The volume per atom of LiTa2AgS6 (Cmmm) depends on the pressure. We look for the pressure at which it equals 18.465 Å³, within 0.060 Å³. All runs use PET-OMAD-S in UPET. Runs are possible only at the settings 0, 1.5, 3, 4.5 and 6 GPa.

At 3 GPa, the calculation gives 19.013 Å³.
We have a value that is too high. It is known that pressure lowers the volume per atom. That points the search toward 6 GPa. With 6 GPa we obtain 18.440 Å³.
The tolerance is met. The search took two runs.
A finer estimate by interpolation puts exactly 18.465 Å³ at about 5.87 GPa.